Among 9 crystals of space group R3m, the aim is to find one whose volume per atom equals 18.2 Å³ to within 0.6 Å³. Candidates are calculated one after another with PBEsol in CP2K. The mean atomic mass of each candidate is already known and is listed below.

| candidate | mean atomic mass (u) |
|---|---|
| Zn2Cd2HgS5 | 71.65 |
| Sn2Pb3Te4Se | 144.84 |
| KNbSe3 | 73.78 |
| In5SbAs4 | 99.55 |
| SiGe | 50.36 |
| Si11Ge3 | 37.63 |
| WSi4C5 | 35.62 |
| Al4InP5 | 37.76 |
| ZrNbPb2O6 | 69.45 |

For crystals of space group R3m, earlier results indicate that the mean atomic mass and the volume per atom mostly rise together: a higher mean atomic mass tends to accompany a larger volume per atom. The choice of candidates follows this. The calculation for ZrNbPb2O6, taken first, yields 14.0 Å³. This result is too low, so the next candidate has a higher mean atomic mass: KNbSe3, with 73.78 u. It gives 27.1 Å³. Because the result is too high, Zn2Cd2HgS5 is calculated next. Its mean atomic mass of 71.65 u is lower, and it yields 22.9 Å³. After three runs, the search is closed without a result. The rule used to guide it, combined with the values found, requires a mean atomic mass between 69.45 u and 71.65 u, and none of the candidates not yet tried lies in that range. Of the crystals computed, ZrNbPb2O6 came closest, with 14.0 Å³.